I tried to determine the biaxial strain in the (001) plane at which Si2GeN4 (Cc) reaches a band gap of 3.69 eV, allowing a deviation of 0.01 eV. All runs were done with GFN1-xTB in tblite. My calculations are limited to the settings -3, -2, -1 and 0 %.

My first run, at 0 %, gave 3.54 eV.

Since I had started at one end of the range and the result was too low, I could only move in one direction. I chose −1 % next, and it gave 3.69 eV. The result is within the tolerance, which ended the search after two runs.